Which of 8 films that contain indium has a surface energy of 1.05 J/m², within 0.03 J/m²? The candidates are calculated one by one with PET-OMAD-S in UPET 0.3.1. For each candidate, the mean nearest-neighbour distance has been obtained in earlier calculations. These values are as follows.

\begin{tabular}{lrrr}
\hline
candidate & crystal structure & film & mean nearest-neighbour distance (Å) \\
\hline
In2Ge2O7(110) & C2/m & 15.9 Å & 1.826 \\
Ga2InAs3(010) & Cmc2\_1 & 3.5 Å & 2.445 \\
In2SbAs(11-20) & P3m1 & 6.7 Å & 2.671 \\
AlIn4P5(100) & I-4 & 9.3 Å & 2.472 \\
Al2In3As5(100) & Imm2 & 6.3 Å & 2.521 \\
GaInN2(110) & I-42d & 6.8 Å & 1.945 \\
ScInN2(110) & P4/mmm & 6.8 Å & 2.227 \\
GaInBiAs(11-20) & R3m & 13.2 Å & 2.567 \\
\hline
\end{tabular}

Within films that contain indium, earlier results show a lower surface energy mostly accompanying a larger mean nearest-neighbour distance, which guides the selection. A first calculation for GaInN2(110) yields 1.60 J/m². The result lies above the target. Moving to a larger mean nearest-neighbour distance, the next candidate is Ga2InAs3(010), at 2.445 Å, and it gives 0.48 J/m². A straight line through the last two results puts the target at a mean nearest-neighbour distance of about 2.191 Å. Of the remaining candidates, ScInN2(110) comes nearest (2.227 Å), and it gives 1.06 J/m². Having reached the target after three runs, the search ends with this crystal.